Here is how I searched 10 films with (111) faces for a surface energy of 0.84 J/m², to within 0.05 J/m². Each candidate was calculated separately with CHGNet 0.3.0 in the chgnet package. Here is the mean nearest-neighbour distance for each candidate, taken from earlier calculations:

| candidate | crystal structure | film | mean nearest-neighbour distance (Å) |
|---|---|---|---|
| Ni3Pd(111) | Cu3Au type | 6.3 Å | 2.518 |
| W(111) | bcc | 7.4 Å | 2.626 |
| FeNi3(111) | Cu3Au type | 6.0 Å | 2.478 |
| Sn(111) | fcc | 8.2 Å | 3.299 |
| Co(111) | fcc | 10.0 Å | 2.432 |
| Ti(111) | fcc | 9.5 Å | 2.759 |
| K2S(111) | antifluorite | 8.6 Å | 3.251 |
| Cu2O(111) | Pn-3m | 7.5 Å | 1.831 |
| VPt3(111) | Cu3Au type | 8.9 Å | 2.633 |
| Cs2PtI6(111) | Fm-3m | 13.0 Å | 3.020 |

Earlier results for films with (111) faces show that those with a larger mean nearest-neighbour distance mostly have a lower surface energy, so I used that to guide my choice. I started with K2S(111), whose surface energy came out at 0.10 J/m². Too low. Next I took Cs2PtI6(111), whose mean nearest-neighbour distance is smaller (3.020 Å), and got 0.02 J/m². Cs2PtI6(111) moved the result away from the target despite its mean nearest-neighbour distance, which shows that mean nearest-neighbour distance isn't the whole story. The search went on from there. As the last result was too low, the search moved to a smaller mean nearest-neighbour distance and took W(111) (2.626 Å), giving 2.99 J/m². Joining the last two results with a straight line, I expected the target at a mean nearest-neighbour distance of roughly 2.911 Å. So I took Ti(111) (2.759 Å) and got 0.62 J/m². A straight line through the last two results puts the target at a mean nearest-neighbour distance of about 2.747 Å. Of the crystals left, VPt3(111) comes nearest (2.633 Å), and it gave 0.85 J/m². So this is the crystal I was looking for, and I stopped after five runs.